Take 13 crystals of space group I4/mmm. We look for a Young's modulus of 226.06 GPa, with a tolerance of 8.00 GPa. We calculate one crystal after another with MACE-MPA-0 in MACE 0.3.16.

Earlier calculations already give the mean nearest-neighbour distance for each candidate. The table shows them.

| candidate | mean nearest-neighbour distance (Å) |
|---|---|
| Y2InPb5 | 3.42 |
| Na5Au3O4 | 2.20 |
| Sr3Al2O6 | 2.05 |
| Ca4ZnO5 | 2.27 |
| Zr3Hf2N5 | 2.27 |
| SrGe4 | 2.80 |
| Na4Ta2NbBiO12 | 2.15 |
| La2As | 3.14 |
| Fe2Co3Pt2 | 2.57 |
| Ni3Pt5Si8Ge8 | 2.45 |
| GaPb2 | 3.22 |
| Ba2La2CuO6 | 2.25 |
| Fe2Ni3 | 2.50 |

For crystals of space group I4/mmm, a larger mean nearest-neighbour distance mostly goes with a lower Young's modulus. That is what earlier results show. So it guides which candidate we pick.

Take Ca4ZnO5 first. It gives 179.52 GPa. Below target. We go to Na4Ta2NbBiO12, with its smaller mean nearest-neighbour distance of 2.15 Å, and get 225.82 GPa. This meets 226.06 GPa within the tolerance. So the search has found its crystal.